Formation energy among crystals of space group C222

Which of 10 crystals of space group C222 has a formation energy of -0.12 eV/atom, within 0.02 eV/atom? Candidates are calculated one after another with PBEsol in GPAW.

From earlier calculations, the volume per atom of every candidate is already known:

| candidate | volume per atom (Å³) |
|---|---|
| Pd2SiGe | 15.2 |
| Ge2SnO6 | 18.5 |
| Cr2WSi6 | 12.3 |
| CoCuSn8 | 22.4 |
| CoAgSn8 | 23.2 |
| Ta2WSi6 | 14.0 |
| Hf2TaSi2Ge4 | 16.3 |
| Si2Ge3Sn | 23.5 |
| CoAuSn8 | 23.1 |
| AuPdSn4Sb4 | 24.6 |

For crystals of space group C222, earlier results show that the formation energy is mostly higher where the volume per atom is larger. This rule guides which candidate comes next. The search opens with Ta2WSi6, whose formation energy comes out as -0.50 eV/atom. Since the result falls short of the target, Ge2SnO6 follows, its volume per atom being larger at 18.5 Å³. The result is -1.46 eV/atom. Ge2SnO6 does not follow the rule of thumb: its result lies further from the target. The volume per atom is only part of the picture. With the result too low, Si2Ge3Sn is chosen for its larger volume per atom of 23.5 Å³. It returns 0.06 eV/atom. From a linear estimate the target lies near a volume per atom of 22.9 Å³. Among the candidates left, CoAuSn8 at 23.1 Å³ is closest. It returns -0.13 eV/atom. That value meets the target of -0.12 eV/atom, so this crystal is the one looked for.